Search among crystals that contain silicon for a target Young's modulus

Among 13 crystals that contain silicon, a Young's modulus of 315 GPa, within 8 GPa, is sought. Each candidate is calculated in turn with PET-OMat-S in UPET 0.3.1. Earlier calculations provide the volume per atom listed below for each candidate.

| candidate | structure | volume per atom (Å³) |
|---|---|---|
| HfNbSi4 | F222 | 15.437 |
| Hf2TiSi6 | C222 | 15.624 |
| CoMoSi | half-Heusler | 14.215 |
| PdRuSi4 | R-3m | 15.659 |
| Si2Ge3Sn | Cm | 24.348 |
| HfSi2GeO8 | Pmmm | 9.764 |
| Lu2Ru3Si5 | Ibam | 16.012 |
| Co6Ni2SiGe3 | P3m1 | 11.423 |
| Si5Ge3PbC3 | Pm | 16.597 |
| SiGePb | C2/m | 27.904 |
| NiPd3Pt2Si3 | Pm | 14.175 |
| SiSn3C4 | P-43m | 14.710 |
| NiPd2PtSiGe3 | Pm | 15.629 |

The choice is guided by earlier results for crystals that contain silicon: a larger volume per atom usually comes with a lower Young's modulus.

First candidate: NiPd2PtSiGe3. Its Young's modulus comes out as 126 GPa. The result lies below the target, so HfSi2GeO8 is tried next, as its volume per atom is smaller (9.764 Å³). It gives 316 GPa. This meets the target within the tolerance, so the search ends here with this crystal.